**Sr2SeSO2 (Cc): the biaxial strain in the (001) plane that gives a chosen volume per atom**

This search looks for the biaxial strain in the (001) plane that gives Sr2SeSO2 (Cc) a volume per atom of 22.00 Å³, within 0.04 Å³. All runs use PET-MAD-S 1.6+D3(BJ) in UPET. The available settings are 0, +1, +2 and +3 %. No others can be run.

First setting 0 %. The value comes out as 21.21 Å³. The value so far is too low. It is known that stretching a crystal usually gives it more volume. So the next setting is +2 %. It gives 21.74 Å³. Drawing a straight line through the two latest runs points to about +3.0 %. So the next run is at +3 %, which gives 22.00 Å³. This is close enough. The search is complete after three runs.